The goal is a lattice parameter a of 3.614 Å, within 0.002 Å, for CaSiO3 (cubic perovskite). The setting to adjust is the pressure, and each run uses rigid-ion Morse in LAMMPS. Runs can only be set up at the following settings: 0, 3, 6 and 9 GPa.

At 0 GPa, the first run gives 3.642 Å. So far the result is too high, and it is known that pressure usually shortens the lattice parameters. The search therefore continues with 6 GPa and obtains 3.613 Å. That is close enough to 3.614 Å: 6 GPa gives 3.613 Å, and two runs were needed.